# The density of GaIn3Sb3P (Pmm2) as a function of biaxial strain in the (001) plane: locating the target

We want the biaxial strain in the (001) plane at which the density of GaIn3Sb3P (Pmm2) comes to 5.448 g/cm³, give or take 0.006 g/cm³, and we are finding it with r2SCAN+D3(BJ)-ATM in the unnamed plane-wave code. The available settings are 0, +0.75, +1.5 and +2.25 %, and nothing in between can be run.

First up is the run at 0 %, which gives 5.483 g/cm³. Our current value is too high, and stretching a crystal usually lowers its density. That tells us which side to search, so the next setting was +1.5 %, giving 5.406 g/cm³. A straight line through the last two runs reaches the target at about +0.68 %. The nearest setting we can use is +0.75 %, which gives 5.444 g/cm³. This is close enough to the target of 5.448 g/cm³, and we stop after three runs.